# Screening crystals that contain hafnium for formation energy

Among 14 crystals that contain hafnium, one with a formation energy of -1.47 eV/atom within 0.20 eV/atom is sought. Candidates are calculated one after another using r2SCAN in VASP.

The mean nearest-neighbour distance of every candidate is known from earlier calculations and is given in the following table.

| candidate | mean nearest-neighbour distance (Å) |
|---|---|
| Hf3Ge4Sn (P-43m) | 2.641 |
| ZrHfO4 (P4/mmm) | 2.187 |
| Hf6CN5 (C2/m) | 2.241 |
| HfTaC2 (P4/mmm) | 2.264 |
| MgHfN2 (I-42d) | 2.068 |
| HfTa5C6 (P-3m1) | 2.239 |
| Zr3HfO8 (R-3m) | 2.191 |
| Hf3GaN2 (Immm) | 2.259 |
| Zr4Hf8Al3Ga (Fmm2) | 3.019 |
| Hf2NbMoN4 (I-4m2) | 2.199 |
| ZrHfNb2O8 (P2) | 2.002 |
| HfTi7Si7Ge (Pm) | 2.498 |
| Hf2SnPb3O9 (Amm2) | 2.103 |
| HfSi5Ge6 (Cm) | 2.408 |

In earlier work on crystals that contain hafnium, crystals with a larger mean nearest-neighbour distance were mostly found to have a higher formation energy. The search uses this tendency to select candidates. The search begins with ZrHfNb2O8, whose formation energy comes out as -3.25 eV/atom. A result below the target calls for a crystal with a larger mean nearest-neighbour distance. The next candidate, HfSi5Ge6 (2.408 Å), gives 0.13 eV/atom. The last two results, taken on a straight line, point to a mean nearest-neighbour distance of about 2.216 Å. The closest remaining crystal, Hf2NbMoN4 with 2.199 Å, gives -1.36 eV/atom. This crystal is therefore the one sought, and the search ends.